Below, the pressure is varied for InTlSe2 (I4/mcm) until its lattice parameter c lies within 0.01 Å of 6.70 Å. The calculations were done in VASP with PBEsol. Results can be looked up for the settings 0, 1.5, 3, 4.5 and 6 GPa, but not for any intermediate setting.

At 0 GPa, the first run gives 6.81 Å. At this point the result is too high. It is known that pressure usually shortens the lattice parameters. The search therefore continues with 1.5 GPa, and the value becomes 6.75 Å. A straight line through the two latest points meets the target at roughly 2.8 GPa, so the next run is at the nearest available setting, 3 GPa. It yields 6.70 Å. At 3 GPa we get 6.70 Å, which is close enough to 6.70 Å. The search is finished after three runs.